# Adjusting biaxial strain in the (001) plane to obtain a given strain normal to the plane for Si3GeO8 (C2)

Aim: the biaxial strain in the (001) plane that brings the strain normal to the plane of Si3GeO8 (C2) to −0.08 %, within 0.03 %. Method: r2SCAN in VASP 6.6.1. My calculations are restricted to the settings -2.4, -1.2, +1.2 and +2.4 %, so I cannot evaluate any value in between.

My first calculation is at +2.4 %, with a result of 0.48 %. The first run, at the extreme end of the available settings, gave a result that was too high, so only the settings on one side of it remain. I continue with −1.2 %, which gives −0.08 %. With this the target is met, and I close the search after two runs.